In search of the right biaxial strain in the (0001) plane: the density of AlGa3PN3 (P3m1)

At which biaxial strain in the (0001) plane does the density of AlGa3PN3 (P3m1) come to 4.829 g/cm³, within 0.008 g/cm³? I tried to answer this with PET-MAD-S 1.6 calculations in UPET. Only the following settings could be computed: -0.75, 0, +0.75 and +1.5 %.

The first calculation, at 0 %, comes out at 4.880 g/cm³. So far the value was too high. It is well established that stretching a crystal usually lowers its density, so the next setting to try was +1.5 %, and it gave 4.776 g/cm³.

Drawing a straight line through the last two results, I expect the target near +0.74 %. I ran the closest available setting, +0.75 %, and got 4.827 g/cm³. That is close enough to the target of 4.829 g/cm³, so the search ends after three runs.